This section determines the pressure for which HfSi2GeO8 (P3m1) has a mean nearest-neighbour distance of 1.657 Å, with a tolerance of 0.001 Å. The calculations were done with GPAW at the PBE level. Settings other than 0, 1.5, 3 and 4.5 GPa cannot be run.

Run 1 at 0 GPa gives 1.676 Å. The last value is too high. Because pressure usually brings the atoms closer together, the search moves to 3 GPa. The result there is 1.663 Å. A linear estimate from the last two points puts the target near 4.4 GPa. The run at 4.5 GPa, the closest available setting, gives 1.657 Å. The result is within the tolerance, so no further runs are needed. Total: three runs.